Which of 10 crystals that contain phosphorus has a minimum direct gap of 2.51 eV, within 0.09 eV? To answer this, revPBE+D3(BJ) calculations in GPAW 26.7.0 were run for one candidate at a time. For all candidates, the mean atomic mass was known beforehand:

| candidate | mean atomic mass (u) |
|---|---|
| K4CdP2 (R-3m) | 47.25 |
| In2AsP (P-4m2) | 83.88 |
| Ga2AsP (Pmn2_1) | 61.34 |
| InP (wurtzite) | 72.90 |
| GaP (wurtzite) | 50.35 |
| AlP (wurtzite) | 28.98 |
| Ga4P3N (P-4m2) | 48.23 |
| Al2GaP3 (P3m1) | 36.10 |
| ZnSnAsP (Pmm2) | 72.50 |
| BP (wurtzite) | 20.89 |

For crystals that contain phosphorus, earlier results indicated that the minimum direct gap was mostly smaller when the mean atomic mass was higher. Candidates were picked on that basis.

The first calculation, for ZnSnAsP, returned 0.20 eV. Too low. A lower mean atomic mass was sought, and BP, at 20.89 u, gave 2.74 eV. The last two results, joined by a straight line, pointed to a mean atomic mass of about 25.56 u. Among the remaining crystals, AlP was closest at 28.98 u, giving 2.57 eV. It matched 2.51 eV within the tolerance, which identified it as the crystal looked for. The search took three runs.